Finding the right thickness of a film with (110) faces for the mean nearest-neighbour distance of NiPt (P4/mmm)

In this part we want to find the thickness of a film with (110) faces at which the mean nearest-neighbour distance of NiPt (P4/mmm) reaches 2.568 Å, within 0.001 Å. To answer this we ran calculations with EAM in LAMMPS 22 Jul 2025. Only the settings 5.7, 9.5, 13.3 and 17.1 Å were possible for the runs.

The first run, at 17.1 Å, gives 2.576 Å. The value from the first run, at the extreme setting, was too high. With only one direction left to go, we moved on to 9.5 Å. This run gave 2.568 Å. This is close enough to 2.568 Å, and we are done after two runs.